Screening of crystals of the NiAs type for a target density

It is to be found which of 12 crystals of the NiAs type reaches a density of 7.15 g/cm³ to within 0.50 g/cm³. For this, PBE calculations in the unnamed code are run on one candidate at a time. The table below lists the known mean atomic mass of each candidate.

```
candidate  mean atomic mass (u)
WSb                         153
HfH                          90
LiCl                         21
PtB                         103
IrO                         104
CoSi                         44
AlH                          14
BeMo                         52
KI                           83
CaH                          21
TaSi                        105
BaTe                        132
```

In choosing candidates, use is made of earlier results for crystals of the NiAs type, in which a higher density was mostly found where the mean atomic mass was higher. A first calculation was made for AlH, giving 2.42 g/cm³. To bring the result up, a candidate with a higher mean atomic mass is needed. The next calculation is for BeMo, with a mean atomic mass of 52 u, and gives 7.08 g/cm³. With this result, the crystal sought is identified, and the search is stopped.